The question is which strain along [1-100] under uniaxial stress gives TaNbCo8Mo2 (P3m1) a maximum atomic spin moment of 0.560 μB, within 0.020 μB. It was answered by calculations with PBEsol in the unnamed code. Bear in mind that we can only look at -1, 0, +1 and +2 %, since those are the settings for which runs can be done here.

A first calculation at 0 % yields 0.241 μB.

Too low so far, and one point is not enough to choose a direction. The second run, at +2 %, gives 0.556 μB.

This is within the tolerance of the target, so the search stops here after two runs.